This search looks among 10 crystals that contain yttrium for one whose volume per atom equals 25.5 Å³, within 0.5 Å³. Candidates are calculated one after the other with PBEsol in VASP 6.6.1.

The candidates are listed below together with their mean atomic mass, which does not need to be calculated.

```json
[
  {"candidate": "Y2PS (P4/mmm)", "mean atomic mass (u)": 60},
  {"candidate": "Y3TlSi (Pm-3m)", "mean atomic mass (u)": 100},
  {"candidate": "YAuPb (half-Heusler)", "mean atomic mass (u)": 164},
  {"candidate": "Y2ZnSe4 (spinel)", "mean atomic mass (u)": 80},
  {"candidate": "Y2Zn2AuPt (P4mm)", "mean atomic mass (u)": 117},
  {"candidate": "LaYO3 (P3m1)", "mean atomic mass (u)": 55},
  {"candidate": "YAl3 (Cu3Au type)", "mean atomic mass (u)": 42},
  {"candidate": "Y3Mg2Al (P-3m1)", "mean atomic mass (u)": 57},
  {"candidate": "Na2YTe2F (Cmmm)", "mean atomic mass (u)": 68},
  {"candidate": "Li4YSbO6 (C2)", "mean atomic mass (u)": 28}
]
```

In earlier results for crystals that contain yttrium, the volume per atom mostly rises with the mean atomic mass, so that a higher mean atomic mass goes with a larger volume per atom. The candidates are chosen accordingly. Starting with LaYO3, the calculated volume per atom is 14.6 Å³. To bring the value up, the next candidate should have a higher mean atomic mass. The choice is Y2Zn2AuPt, at 117 u, which gives 19.1 Å³. Because the value is too low, the search turns to YAuPb, which has a higher mean atomic mass (164 u). The calculation gives 25.5 Å³. The search is complete after three runs, because this crystal matches the target within the tolerance.